**Finding the strain along [111] under uniaxial stress at which AlN (zinc blende) reaches a target volume per atom**

Here is how I found the strain along [111] under uniaxial stress at which AlN (zinc blende) has a volume per atom of 10.666 Å³, to within 0.009 Å³. All runs were done with PBEsol in VASP 6.6.1. The settings open to us are 0, +0.8, +1.6 and +2.4 %, and no other values can be run.

My starting point was +1.6 %, and the result there was 10.604 Å³.

The value so far was too low, and since stretching a crystal usually gives it more volume, the next setting had to lie on the side that corrects this. I chose +2.4 %, which gave 10.665 Å³.

Since this lies within the tolerance, the search was complete after two runs.